Calculations with PBEsol, run in VASP 6.6.1, are used to find the biaxial strain in the (0001) plane that gives ZnHgSeS (R3m) a density of 6.333 g/cm³ within 0.020 g/cm³. The runs are restricted to the settings -3, -1.5, 0, +1.5 and +3 %. Intermediate values cannot be computed.

A first run is made at +1.5 %. It gives 6.455 g/cm³. It is known that stretching a crystal usually lowers its density. With the current value too high, this points to +3 % as the next setting, which gives 6.339 g/cm³. This is within the tolerance, and the search ends here.